**Finding a wanted maximum atomic spin moment among crystals of two elements**

We search 12 crystals of two elements for one with a maximum atomic spin moment of 2.75 μB to within 0.08 μB, running PBE calculations in GPAW one candidate at a time.

From earlier calculations we already know the density of states near the Fermi level of each candidate:

| candidate | structure | DOS within 0.2 eV of the Fermi level (states/eV per atom) |
|---|---|---|
| Co3Ir2 | Immm | 1.28 |
| MnCu5 | P2/m | 0.46 |
| FeNi3 | Pmmn | 0.89 |
| TiCo3 | I4/mmm | 1.25 |
| Fe4N | Pm-3m | 0.98 |
| FeCu3 | P4/mmm | 0.62 |
| Fe3Ni5 | Pmm2 | 0.99 |
| CuRh | Pmma | 1.25 |
| FeCo | R-3m | 1.09 |
| FeO | rock salt | 0.65 |
| AlFe3 | Fm-3m | 0.90 |
| Fe3Co | Cu3Au type | 1.29 |

Earlier results give us a hint for crystals of two elements. Those whose density of states near the Fermi level is higher mostly have a maximum atomic spin moment that is smaller, so we pick candidates with that in mind.

For Fe3Co, the first candidate, we obtain 2.59 μB. With the result below the target, the next choice is TiCo3, which has a lower density of states near the Fermi level of 1.25 states/eV per atom. Its result is 1.26 μB. With TiCo3, the result went the wrong way, so the density of states near the Fermi level clearly is not the whole story. We keep searching. Since the result is below the target, we pick a crystal with a lower density of states near the Fermi level, namely FeO (0.65 states/eV per atom). It gives 3.55 μB. The last two results, joined by a straight line, call for a density of states near the Fermi level of about 0.86 states/eV per atom. We take FeNi3, the nearest remaining match at 0.89 states/eV per atom, and get 2.79 μB. That meets the target of 2.75 μB, and this crystal is the one we were after.